### A screen of crystals that contain titanium by Young's modulus

To find a crystal with a Young's modulus of 85 GPa within 10 GPa among 16 crystals that contain titanium, candidates are calculated one after another with PET-OMat-S in UPET.

Values of the formation energy, known from earlier calculations, are given for each candidate in the table below.

| candidate | structure | formation energy (eV/atom) |
|---|---|---|
| TiAl5Ir | P4/mmm | -0.5511 |
| Li3Ti2Ir3B | R3m | -0.3720 |
| TiCoPd3Si10 | R3m | -0.2781 |
| Ti2GaRh | Pmmm | -0.5919 |
| TiAl2Ag | Heusler | -0.0869 |
| Ti3Nb3SnSb | R3 | -0.3045 |
| TiNi4Mo | C2/m | -0.2489 |
| TiCo2Mo | Cmmm | -0.1150 |
| Ti2AlW | P4/mmm | -0.2846 |
| Ti2NiRuSi2 | P2_1/m | -0.8112 |
| Ti2AlAg | I4/mmm | -0.1702 |
| Hf5TiCr2N8 | I4/mmm | -1.4554 |
| TiNbRuN3 | P3m1 | -0.7113 |
| TiCr2Ga5 | I4/mmm | -0.1033 |
| Hf2Ti2CN3 | R3m | -1.5841 |
| TiCo6Si3Ge3 | P6mm | -0.4103 |

The choice is guided by earlier results for crystals that contain titanium: in these, a higher formation energy mostly comes with a lower Young's modulus.

The search opens with Ti2AlAg, at 99 GPa.

With the result above the target, the search moves to a higher formation energy and takes TiAl2Ag (-0.0869 eV/atom), which gives 81 GPa.

This is the crystal that matches 85 GPa, found after two runs.